### Data on Sn3Te2Se (C2/m): volume per atom versus strain along [010] under uniaxial stress

The aim here is to find the strain along [010] under uniaxial stress at which the volume per atom of Sn3Te2Se (C2/m) reaches 30.912 Å³ within 0.020 Å³, using PET-MAD-S 1.6 calculations in UPET 0.3.1. Runs are available at -1.6, -0.8, 0, +0.8 and +1.6 % and at no other settings, which means the setting in question can only be one of these.

At +1.6 %, the first value obtained is 30.989 Å³. It is known that stretching a crystal usually gives it more volume. With the current value too high, this pointed the search toward 0 %, and the run there gave 30.823 Å³. From a straight line through the last two runs, the target should be reached at about +0.86 %. The next run is therefore made at +0.8 %, the nearest setting available, and gives 30.907 Å³. This satisfies the tolerance, and the search is complete.